## Search among crystals that contain boron for a specified value of the Debye temperature

Among 13 crystals that contain boron, the one with a Debye temperature of 298 K, within 20 K, is sought. The Debye temperature is calculated for one candidate at a time with MACE-MPA-0 in MACE. Known values of the mean atomic mass are collected for every candidate in the table below.

```
candidate,structure,mean atomic mass (u)
Al4B4As3P5,P3m1,33.2
AgBO2,I-42d,37.7
AlBAsN,Pmc2_1,31.7
ReMoB2,I-4m2,75.9
Al3BSb2As2,Pmm2,60.6
In2BAsP2,I-4m2,62.9
TiNi5Si2B,Amm2,45.4
Al3B3Sb2PN3,P31m,35.8
AlB3P2N2,P3m1,18.7
Zn2AgBO4,I-42m,39.2
InBAsP,Pmn2_1,57.9
InBAsP,Pm,57.9
Fe3CoB4,Pm,33.7
```

The choice of the next candidate was guided by earlier results for crystals that contain boron, according to which the Debye temperature mostly falls as the mean atomic mass rises.

1. For Zn2AgBO4, the first candidate, the Debye temperature is calculated to be 435 K.
2. With the result above the target, TiNi5Si2B is selected next for its higher mean atomic mass of 45.4 u. This yields 445 K.
3. The rule of thumb is not followed by TiNi5Si2B, whose result moved away from the target. Factors other than the mean atomic mass therefore play a role, and the search is continued. Since the value is too high, the search moves to a higher mean atomic mass. For InBAsP (Pmn2_1), with 57.9 u, 296 K is obtained.

This is within the tolerance of the target, 298 K, and this crystal is therefore identified as the one sought. The search ended after three runs.